Here the candidates are 12 crystals that contain cobalt, and the target is a formation energy of -0.90 eV/atom within 0.10 eV/atom. We compute it with PBE+U in VASP for one crystal at a time.

The following table gives the known mean atomic mass of each candidate.

| candidate | mean atomic mass (u) |
|---|---|
| LiCo2F6 (P4_2nm) | 26.5 |
| NaCoNiF6 (P4_2nm) | 28.3 |
| Na2CoF5 (C2/c) | 25.0 |
| CrCo2ReO6 (R3) | 45.2 |
| Ba3CoRu2O9 (P-3m1) | 54.5 |
| Gd2Mn12Co5 (R-3m) | 66.8 |
| In2CoO4 (spinel) | 50.4 |
| BaMn4Co3O12 (Im-3) | 36.3 |
| CoAgBiO4 (R-3) | 62.8 |
| EuCo9Au4 (I4/mcm) | 105.0 |
| K2Co2Bi2O7 (C2/m) | 55.8 |
| CoRhPb3O6 (C2/c) | 79.9 |

For crystals that contain cobalt, earlier results suggest a simple rule: a higher mean atomic mass usually means a higher formation energy. We let this rule steer the search.

We start with Gd2Mn12Co5 and obtain 0.04 eV/atom. That is too high, so the next candidate has a lower mean atomic mass: CrCo2ReO6, with 45.2 u. It gives -1.73 eV/atom. Fitting a straight line to the last two results points to a mean atomic mass of about 55.3 u. The nearest candidate left is K2Co2Bi2O7 with 55.8 u, and we find -1.53 eV/atom. With the value too low, the next choice is CoAgBiO4, which has a higher mean atomic mass of 62.8 u and gives -0.96 eV/atom. This is the crystal that meets the target of -0.90 eV/atom, so the search is complete.